## Finding the strain along [0001] under uniaxial stress that gives SiO2 (P6_3/mmc) its wanted minimum direct gap

For SiO2 (P6_3/mmc), we search for the strain along [0001] under uniaxial stress that brings the minimum direct gap to 5.45 eV, within 0.01 eV. Each run uses PBEsol in GPAW 26.7.0. The available runs use -0.8, 0, +0.8 and +1.6 %, and nothing lies in between.

At +1.6 %, the first calculation yields 5.32 eV. The search starts at the end of the available range, but the value there is too low. As a result, every remaining candidate lies on one side, and +0.8 % comes next. It yields 5.38 eV. A straight line through the last two runs reaches the target at about -0.13 %. The nearest available setting is 0 %, and it gives 5.43 eV. The last step goes the right way but not far enough, so we move on to -0.8 %. It gives 5.45 eV. This meets the target of 5.45 eV within the tolerance, after four runs in total.